# Selecting from crystals that contain aluminium by minimum direct gap

Among 12 crystals that contain aluminium, one with a minimum direct gap of 1.2 eV, within 0.2 eV, is sought. Candidates are calculated one at a time with revPBE in VASP. Relaxation of the structures was done separately, with PBE. Each candidate comes with a known mean atomic mass, listed below.

```
candidate   structure  mean atomic mass (u)
Al5AsP4           I-4                 33.37
Al2GaBN4           Cm                 23.82
Sc3AlO6            R3                 25.78
Al2O3            C2/m                 20.39
Al2Ga2AsP3       Amm2                 45.16
Al3Ga2BN6        P3m1                 26.27
AlGa2As2P        Imm2                 57.87
Al2O3             R3m                 20.39
AlGaWO6       P-42_1m                 41.84
Al2O3            R-3c                 20.39
Al2O3             R-3                 20.39
Al2CS            P3m1                 24.51
```

For crystals that contain aluminium, earlier results link a higher mean atomic mass to lower values of minimum direct gap in most cases, which guides the choice of candidate.

The first candidate is Al2CS, with a minimum direct gap of 2.2 eV. The value is too high, so Al3Ga2BN6 is tried next for its higher mean atomic mass of 26.27 u. It gives 2.9 eV. Against the rule of thumb, Al3Ga2BN6 moved the result away from the target. The mean atomic mass alone does not decide, and the search continues. For AlGaWO6, chosen for its higher mean atomic mass of 41.84 u after a result that was too high, the calculation gives 1.3 eV. This crystal is the one looked for, found after three runs.